Search for a target formation energy among crystals that contain tungsten

Which of 15 crystals that contain tungsten has a formation energy of -0.3230 eV/atom, within 0.0300 eV/atom? To answer this, the formation energy is computed for each candidate in turn, with PBE+D3(BJ) in the unnamed code. The following table gives the known mean atomic mass of every candidate.

<table>
<tr><th>candidate</th><th>mean atomic mass (u)</th></tr>
<tr><td>NbVW2Se4S4 (P-6m2)</td><td>79.6</td></tr>
<tr><td>W2Mo2SeS7 (Pm)</td><td>71.9</td></tr>
<tr><td>TiWTe2S2 (P3m1)</td><td>91.8</td></tr>
<tr><td>WSeS (C2/m)</td><td>98.3</td></tr>
<tr><td>W4MoSn3S16 (P-6m2)</td><td>70.9</td></tr>
<tr><td>WTeSe (P6_3mc)</td><td>130.1</td></tr>
<tr><td>ReWSe4 (Cm)</td><td>114.3</td></tr>
<tr><td>ReW2MoS8 (Pmm2)</td><td>75.5</td></tr>
<tr><td>WMoTe4 (Pmn2_1)</td><td>131.7</td></tr>
<tr><td>W2MoTe3Se3 (Cm)</td><td>120.4</td></tr>
<tr><td>ReWTe2S2 (P-6m2)</td><td>114.9</td></tr>
<tr><td>TaWTe2S2 (P3m1)</td><td>114.0</td></tr>
<tr><td>TaWTeS3 (P3m1)</td><td>98.1</td></tr>
<tr><td>WSeS (P6_3mc)</td><td>98.3</td></tr>
<tr><td>W4MoS10 (Cm)</td><td>76.8</td></tr>
</table>

Among crystals that contain tungsten, earlier calculations indicate that those with a higher mean atomic mass generally also have a higher formation energy, and the selection was made on this basis. The first candidate is WMoTe4, with a calculated formation energy of -0.1629 eV/atom. To lower the result, a candidate with a lower mean atomic mass is selected: W2MoTe3Se3 (120.4 u), giving -0.3437 eV/atom. W2MoTe3Se3 meets the target with -0.3437 eV/atom, after two runs.